Dependence of the mean nearest-neighbour distance of W (bcc) on share of W replaced by Au

The share of W replaced by Au at which W (bcc) has a mean nearest-neighbour distance of 2.74 Å (tolerance 0.01 Å) is determined from a series of PBEsol calculations with GPAW. Calculations are available only at 0, 25, 50, 75 and 100 %.

At 25 %, the calculation yields 2.76 Å. Too high, and with a single point the direction is undetermined. A second run at 50 % yields 2.77 Å. The value moved away from the target. A run at 0 %, on the opposite side, gives 2.73 Å. The deviation from the target 2.74 Å is within the tolerance, so the search stops here.